At which share of Li replaced by Na does the lattice parameter a of LiH (rock salt) reach 4.01 Å, within 0.04 Å? This is answered by calculations with PW91 in ABINIT. Within this protocol, a run can be made at each of 0, 25, 50, 75 and 100 %, and at no setting outside this list.

We begin at 25 %, which yields 4.30 Å. The value is too high so far. To learn how it responds, the next run is at 50 %, giving 4.52 Å. This went the wrong way. A run on the opposite side, at 0 %, gives 4.01 Å. The result lies close enough to the target of 4.01 Å, and the search stops after three runs.